A crystal with a minimum direct gap of 7.090 eV within 0.200 eV is sought among 14 crystals of two elements. The calculations, performed one candidate at a time, employ PBEsol0 in VASP. All calculations were performed on structures previously relaxed at the r2SCAN level.

The mean atomic mass of each candidate, already known, is listed below.

| candidate | mean atomic mass (u) |
|---|---|
| ZnS (NiAs type) | 48.7 |
| HfO2 (Pca2_1) | 70.2 |
| SiO2 (P3_221) | 20.0 |
| MgO (P4_2/mnm) | 20.2 |
| NaBr (rock salt) | 51.4 |
| ZrO2 (Pca2_1) | 41.1 |
| NaCl (rock salt) | 29.2 |
| CdO (P4_2/mnm) | 64.2 |
| SiO2 (C222_1) | 20.0 |
| ZrO2 (fluorite) | 41.1 |
| HfO2 (fluorite) | 70.2 |
| ZrO2 (P4_2/nmc) | 41.1 |
| TiO2 (Pbcn) | 26.6 |
| BeO (P4_2/mnm) | 12.5 |

Within crystals of two elements, a higher mean atomic mass has mostly been found together with a smaller minimum direct gap in previous results, and this observation informs which candidate is examined next.

The search starts with SiO2 (P3_221), which gives 8.754 eV. This result is too high, so a crystal with a higher mean atomic mass is chosen next: ZrO2 (Pca2_1), with a mean atomic mass of 41.1 u. It gives 6.355 eV. A linear estimate from the two most recent results suggests a mean atomic mass of approximately 34.6 u. The nearest remaining candidate is NaCl, with 29.2 u, which yields 7.159 eV. The target is reached by NaCl, which gives 7.159 eV, after three runs in total.